## Finding a crystal with the wanted maximum zone-centre phonon frequency without LO shift among crystals that contain zinc

We have 14 crystals that contain zinc and want the one whose maximum zone-centre phonon frequency without LO shift is 553.8 cm⁻¹, give or take 20.0 cm⁻¹. Using MACE-MPA-0 in MACE 0.3.16, we compute the maximum zone-centre phonon frequency without LO shift candidate by candidate. Earlier calculations give us the volume per atom of every candidate, listed below.

\begin{tabular}{lr}
\hline
candidate & volume per atom (Å³) \\
\hline
GdZn (CsCl type) & 23.5 \\
ZnAgN (half-Heusler) & 13.8 \\
SrZn2SbAs (P3m1) & 25.5 \\
ZnTe2O5 (Pbcn) & 15.3 \\
Zn7Se3S4 (R3m) & 21.7 \\
Zn3CdHg2Se6 (Cm) & 27.1 \\
ZnFe3N (Pm-3m) & 10.7 \\
Mg2ZnGeO4 (P4/mmm) & 11.0 \\
ZnCo2Se4 (spinel) & 19.1 \\
Mg2ZnCdO4 (P4mm) & 11.1 \\
Mg3Zn2O5 (R-3m) & 9.9 \\
MgZnO2 (R3m) & 12.3 \\
MgZnCd2S4 (P222\_1) & 23.8 \\
Zn3Pd3As2 (Pmm2) & 15.8 \\
\hline
\end{tabular}

The choice is guided by earlier results for crystals that contain zinc, in which those with a larger volume per atom mostly have a lower maximum zone-centre phonon frequency without LO shift.

The first candidate is Zn3CdHg2Se6, and its maximum zone-centre phonon frequency without LO shift comes out as 192.0 cm⁻¹. The value is too low. Going to a smaller volume per atom, the next candidate is Zn3Pd3As2 at 15.8 Å³, giving 169.6 cm⁻¹. Zn3Pd3As2 does not follow the rule of thumb, as its result lies further from the target. So the volume per atom alone does not settle it, and we continue. Since the result is below the target, we pick ZnFe3N, with a smaller volume per atom of 10.7 Å³. Result: 474.2 cm⁻¹. Too low, so we move to a smaller volume per atom and try Mg3Zn2O5 (9.9 Å³), which gives 565.2 cm⁻¹. So this is the crystal we wanted, and the search ends here.